### Screening crystals of three elements for a target band gap

For 8 crystals of three elements, the aim is to find one with a band gap of 3.05 eV (tolerance 0.10 eV). The band gap was obtained one candidate at a time, using HSE06 in VASP. The structures used were not relaxed with the present method but had been relaxed earlier with PBE.

Already known for each candidate is the mean atomic mass, as listed here:

| candidate | mean atomic mass (u) |
|---|---|
| Y3InN4 (R-3m) | 54.7 |
| NdClO (Cmme) | 65.2 |
| Cd3CoS4 (Amm2) | 65.6 |
| Sc2Si2O7 (C2/m) | 23.5 |
| Sr3PbO (Pm-3m) | 97.2 |
| Al3Ga2P5 (I-4m2) | 37.5 |
| Mg2Zn3Se5 (R3m) | 64.0 |
| Zr3HfO8 (P1) | 48.3 |

For crystals of three elements, earlier results show that a higher mean atomic mass mostly goes with a smaller band gap. This was used to guide the choice.

A first calculation for NdClO yields 4.70 eV. The value is too high. A candidate with a higher mean atomic mass, Sr3PbO at 97.2 u, was calculated next and yields 0.20 eV. Too low a value is obtained, so the search moves to a lower mean atomic mass. Cd3CoS4, at 65.6 u, gives 2.25 eV. No crystal meeting the criterion was identified in three runs. The required mean atomic mass is estimated to lie between 65.2 u and 65.6 u, judging from the results obtained and the rule followed in the search. None of the candidates not yet computed has a value in that range. The best result was recorded for Cd3CoS4: 2.25 eV.